# Finding the share of Pd replaced by Ir that gives Pd (fcc) a chosen Debye temperature

Our task is to find the share of Pd replaced by Ir at which Pd (fcc) has a Debye temperature of 351.8 K, within 8.0 K. Calculations with PBEsol, run in VASP, will answer it. We can carry out runs at 0, 25, 50, 75 and 100 % and at no other settings.

Our first calculation is made at 50 %. It gives 379.8 K.

This is too high, and a single run does not tell us which way to go. A second run at 0 % gives 283.0 K.

The last two points, joined by a straight line, reach the target at about 36 %. At 25 %, the nearest setting, the result is 352.0 K.

This meets the tolerance, and no further runs are needed.